The aim is to identify which of 12 crystals of space group P2/c has a minimum direct gap of 6.361 eV within 0.100 eV. Candidates are calculated one after another with PBE+D3(BJ) in GPAW 26.7.0.

The following table lists the volume per atom of every candidate, as known from earlier calculations.

```
candidate  volume per atom (Å³)
SnCl4                     26.96
SnI4                      39.48
MgCdCl4                   23.43
ZrBr4                     32.20
SnF4                      14.69
ReCl4                     23.62
HfI4                      39.81
TiCl4                     24.60
ZrI4                      39.80
ZrCl4                     27.24
HfF4                      12.46
HfCl4                     27.28
```

Earlier results for crystals of space group P2/c show that those with a larger volume per atom mostly have a smaller minimum direct gap. This is used to guide the choice of candidates.

For SnI4, the first candidate, the calculated minimum direct gap is 0.424 eV. The last result falls short of the target. A candidate with a smaller volume per atom is therefore calculated: HfF4 (12.46 Å³), which yields 6.377 eV. This crystal is therefore accepted as the one looked for, and the search is concluded.